We look for a crystal with a band gap of 4.78 eV, give or take 0.20 eV, among 10 crystals of four elements. The band gap is computed for one candidate after another, with HSE06 in VASP 6.6.1. For the structures, we relied on a prior relaxation with PBEsol.

The table below lists the mean atomic mass of each candidate, which is already known.

```
candidate   structure  mean atomic mass (u)
Si2GeSnO8        Cmmm                  31.3
Li8GeSnO8        Amm2                  20.8
MgCrPBr          Pmm2                  46.8
Cs4SnTe3S         R3m                 118.4
CaMnAsF        P4/nmm                  47.2
In3SbAsP         P3m1                  95.4
Cs2NaInCl6      Fm-3m                  61.6
ZrHf2Pb3O9     P4/mmm                  80.9
Al4CoPtRu2     P4/mmm                  70.5
NaLiV2O6         C2/c                  22.8
```

Past results for crystals of four elements point the way: a higher mean atomic mass has mostly come with a smaller band gap, and the choice follows from that.

1. Our first calculation is for Al4CoPtRu2 and gives 0.00 eV.
2. Below the target. Li8GeSnO8 has a lower mean atomic mass, 20.8 u, and gives 5.01 eV.
3. From a straight line through the last two results, the target lies at a mean atomic mass of about 23.1 u. The best match left is NaLiV2O6, with 22.8 u, and it gives 4.68 eV.

This crystal meets the requirement, which finishes the search after three runs.